Dependence of the density of Zr2CN (P4/mmm) on strain along [001] under uniaxial stress

The strain along [001] under uniaxial stress at which the density of Zr2CN (P4/mmm) reaches 6.83 g/cm³, within 0.01 g/cm³, is sought by calculations with r2SCAN in the unnamed plane-wave code. No settings other than -3, -1.5, 0, +1.5 and +3 % can be used for runs.

The search is started at 0 %, where 6.89 g/cm³ is obtained. The value obtained so far is too high. Since stretching a crystal usually lowers its density, +3 % was run next, and 6.76 g/cm³ was obtained. A straight-line estimate through the last two points gives about +1.4 %. The nearest available setting is +1.5 %, and it yields 6.83 g/cm³. This lies within the tolerance of the target, and the search is stopped here.

The runs are summarized in the following table in order of execution.

\begin{tabular}{lr}
\hline
strain (\%) & density (g/cm³) \\
\hline
0 & 6.89 \\
3 & 6.76 \\
1.5 & 6.83 \\
\hline
\end{tabular}